This memo records a search for the thickness of a film with (110) faces at which HgSe (zinc blende) reaches a minimum direct gap of 0.616 eV, give or take 0.030 eV. All runs use LDA in GPAW 26.7.0. Structural relaxation was done separately, with r2SCAN, before the calculations reported here. For this check, calculations are possible at 4.3, 6.5, 8.7 and 10.9 Å only, and I cannot add intermediate settings.

My first setting was 4.3 Å, which gives 1.067 eV. The first run was at the end of the setting range, and its value was too high. With only one direction left, I moved to 8.7 Å, which gave 0.541 eV. Since the target falls between the values at 4.3 Å and 8.7 Å, I chose 6.5 Å, which lies between them, and got 0.605 eV. That meets the target within tolerance. I ended the search after three runs.

The complete run log, in order of execution, is as follows.

```
thickness (Å)  minimum direct gap (eV)
4.3                              1.067
8.7                              0.541
6.5                              0.605
```